**Tuning the volume per atom of Al2GaN3 (Cm) by varying the strain along [100] under uniaxial stress**

The aim was a volume per atom of 11.00 Å³ for Al2GaN3 (Cm), within 0.01 Å³, by varying the strain along [100] under uniaxial stress. Calculations used PBE in VASP 6.6.1. Only -3.6, -2.4, -1.2 and 0 % are available as settings for the runs.

The run at -2.4 % gives 10.86 Å³. The current result is too low. Because stretching a crystal usually gives it more volume, the search moved to 0 %, which gave 11.00 Å³. This lies within the tolerance, which ends the search after two runs.